Question: which of 8 crystals that contain thallium reaches a minimum direct gap of 7.1 eV, within 0.2 eV? I answer it one calculation at a time, with G0W0@PBE in VASP. Structural relaxation was done separately, with r2SCAN.

Each candidate with its known mean atomic mass:

```
candidate	mean atomic mass (u)
Tl2SnAs2S6 (P-3)	79.06
YTlSe2 (I4/mcm)	112.81
NaTl2RhF6 (Fm-3m)	64.86
GaTlTe2 (I4/mcm)	132.33
VTl3Se4 (I-43m)	122.50
CsNaYTlCl6 (F-43m)	66.19
CaTlF3 (cubic perovskite)	60.29
TlClO4 (F-43m)	50.64
```

Among crystals that contain thallium, a higher mean atomic mass has mostly gone with a smaller minimum direct gap in earlier results. This guides my choice.

I start with VTl3Se4. Its minimum direct gap comes out at 2.7 eV. Below target. The next choice is CsNaYTlCl6, with a lower mean atomic mass of 66.19 u, giving 6.6 eV. A straight line through the last two results puts the target at a mean atomic mass of about 58.97 u. Of those left, CaTlF3 comes nearest, at 60.29 u. It gives 7.0 eV. That matches 7.1 eV, so the search ends here.